The study seeks the strain along [001] under uniaxial stress at which ZrO2 (P4_2/nmc) has a mean nearest-neighbour distance of 2.073 Å, within 0.001 Å. We run PBEsol in SIESTA to find it. Runs are available at -1, 0, +1 and +2 % and at no other setting.

At 0 %, the first calculation yields 2.082 Å. Since the value exceeds the target and one run gives no direction, we add a run at +2 %. It returns 2.073 Å. That meets the target of 2.073 Å within the tolerance, and the search stops after two runs.